Searching crystals of three elements for a chosen maximum zone-centre phonon frequency without LO shift

The aim was to find, among 14 crystals of three elements, one whose maximum zone-centre phonon frequency without LO shift is 202.0 cm⁻¹ to within 20.0 cm⁻¹, calculating candidates one after another with PET-OMat-S in UPET 0.3.1. Earlier calculations provide the volume per atom for the candidates, as summarised in the table.

| candidate | volume per atom (Å³) |
|---|---|
| Mn2Cr2C (P4/mmm) | 10.648 |
| FeCoPt2 (Pmmm) | 13.105 |
| Co2NCl (P3m1) | 12.884 |
| Ti2AlRu (P4/mmm) | 15.361 |
| ZrHf5N6 (P2/m) | 11.734 |
| Ta3Nb2C5 (R-3m) | 11.308 |
| YInAg (I4mm) | 23.712 |
| MnZnBe4 (F-43m) | 9.571 |
| Li3Mg3Ag2 (Amm2) | 18.612 |
| ZrTaCu2 (P4mm) | 16.200 |
| RbZn4As3 (P4/mmm) | 23.482 |
| HfTi2N3 (C2/c) | 10.390 |
| NbRuN2 (P2/m) | 10.386 |
| CoRhRu2 (P-6m2) | 13.146 |

Among crystals of three elements, a larger volume per atom has mostly gone with a lower maximum zone-centre phonon frequency without LO shift in earlier results, and this guides which candidate to try.

The search began with NbRuN2, with a result of 537.6 cm⁻¹.

The value is above the target, and the next candidate therefore has a larger volume per atom. For Li3Mg3Ag2, with 18.612 Å³, the result is 361.7 cm⁻¹.

Since the result is too high, we chose RbZn4As3, whose volume per atom is larger at 23.482 Å³, and obtained 212.1 cm⁻¹.

The target, 202.0 cm⁻¹, is thus matched within the tolerance, and the search ends with this crystal after three runs.